Which biaxial strain in the (0001) plane brings the minimum optical phonon frequency of MoN (P6_3/mmc) to a set value

Using MACE-MPA-0 in MACE 0.3.16, we calculate the minimum optical phonon frequency of MoN (P6_3/mmc) at several values of the biaxial strain in the (0001) plane until it reaches 101.53 cm⁻¹, within 0.60 cm⁻¹. Calculations are available only at -1, 0, +1 and +2 %, so the answer has to be chosen from among these settings.

A first calculation at 0 % yields 105.31 cm⁻¹. Since the result is too high and a single point gives no direction, a second run at +2 % is needed. It yields 97.72 cm⁻¹. Taking the last two runs as points on a straight line puts the target at roughly +1.0 %. Running at +1 %, as near to that as the settings allow, gives 101.48 cm⁻¹. This is within the tolerance, so the search ends here after three runs.